This section determines the strain along [0001] under uniaxial stress required for VSn2 (P6_422) to reach a net spin moment per atom of 0.246 μB within 0.004 μB. All runs were performed in VASP at the PBE level. These calculations start from structures relaxed with a different method, PBEsol. Of all conceivable settings, runs are possible only at 0, +1.2, +2.4 and +3.6 %.

Starting at 0 % gave 0.178 μB. The first run was made at the extreme end of the available settings, and its result was too low. Only settings on one side therefore remain, and +1.2 % was taken next. It gave 0.224 μB. This moved towards the target without reaching it. Continuing in the same direction, +3.6 % gave 0.262 μB. A linear estimate from the last two results places the target near +2.6 %. The closest available setting is +2.4 %, which gave 0.247 μB. This lies within the tolerance, and the search was completed.